Finding the thickness of a film with (11-20) faces that gives K4ZnP2 (R-3m) a set mean nearest-neighbour distance

At which thickness of a film with (11-20) faces does K4ZnP2 (R-3m) reach a mean nearest-neighbour distance of 2.7846 Å, within 0.0007 Å? PET-OMat-S calculations in UPET answer this. Only the settings 5.6, 8.4, 11.2 and 13.9 Å are available for runs.

The run at 13.9 Å comes out at 2.8034 Å.

With the extreme setting the value is too high, which leaves settings on one side only. 8.4 Å comes next and gives 2.7864 Å.

Still short of the target, so the next run goes further, to 5.6 Å, and gives 2.7846 Å.

The result is close enough to 2.7846 Å, so the search is complete after three runs.